Here we have 9 crystals that contain tantalum, and we want the one whose mean nearest-neighbour distance is 2.05 Å, give or take 0.03 Å. The mean nearest-neighbour distance of each candidate gets calculated with MACE-MPA-0 in MACE, one after the other.

For every candidate, we already know the mean atomic mass, listed here:

| candidate | mean atomic mass (u) |
|---|---|
| TaFeSn2O6 (Fm-3m) | 57 |
| Ta5NbN3 (Cm) | 116 |
| Li2Ta2CdO7 (I4/mmm) | 50 |
| TiTaNbC3 (I4mm) | 60 |
| Ta2Ag3 (I4/mmm) | 137 |
| TiTa3 (R-3m) | 148 |
| TiTaNbRu9 (P4mm) | 103 |
| TaCrWP3 (P3m1) | 85 |
| K2SrTa2O7 (I4/mmm) | 53 |

Going by earlier results for crystals that contain tantalum, those whose mean atomic mass is higher mostly have a mean nearest-neighbour distance that is larger. That steers the next pick.

1. The search opens with Ta5NbN3, with a mean nearest-neighbour distance of 2.16 Å.
2. The value is too high. A crystal with a lower mean atomic mass is taken next, TiTaNbRu9 (103 u), and gives 2.74 Å.
3. So TiTaNbRu9 is a step the wrong way, which tells us there's more to this than the mean atomic mass. As the value was too high, I moved to Li2Ta2CdO7, whose mean atomic mass of 50 u is lower. It gave 2.05 Å.

That matches 2.05 Å, so the search ends here after three runs.